Calculations with PET-OMat-S, run in UPET 0.3.1, are used to find the share of Si replaced by B that gives Si3C2 (Cm) a lattice parameter b of 3.081 Å within 0.003 Å. The runs are restricted to the settings 0, 4.17, 8.33 and 16.67 %. Intermediate values cannot be computed.

Starting at 0 %, the result is 3.151 Å. The first value, obtained at the extreme setting, exceeds the target. Only one side is left open, and the next run, with 8.33 %, gives 3.120 Å. A straight line through the last two runs reaches the target at about 18.8 %. The nearest setting available is 16.67 %, which gives 3.081 Å. The target is 3.081 Å, and this result falls within the tolerance. The search ends after three runs.